We seek, among 11 crystals of space group P-3m1, a crystal with a maximum zone-centre phonon frequency without LO shift of 230.26 cm⁻¹ to within 10.00 cm⁻¹. Each candidate is calculated in turn with PBE, using VASP 6.6.1.

The bulk modulus of each candidate is already known from earlier calculations and is listed in the following table.

```
candidate  bulk modulus (GPa)
TaMoN2                 335.57
GeSn2S3                 56.89
AlAgTe2                 53.44
Al6CuPt2               112.98
CoAgAs2                 95.70
Rb2SnF6                 22.01
MnCdS2                  76.05
CaMg2Sb2                39.91
Al3Ni2Rh               169.47
BaMg2Bi2                31.89
Ta2VC3                 308.17
```

For crystals of space group P-3m1, earlier results suggest a simple guide: a higher bulk modulus usually comes with a higher maximum zone-centre phonon frequency without LO shift. The choice of candidates follows this rule.

For the first candidate, TaMoN2, the maximum zone-centre phonon frequency without LO shift is found to be 575.65 cm⁻¹. The value is above the target, and the next candidate is therefore CoAgAs2, whose bulk modulus of 95.70 GPa is lower. Its result is 221.12 cm⁻¹. This is the crystal that was sought, and the search ends here.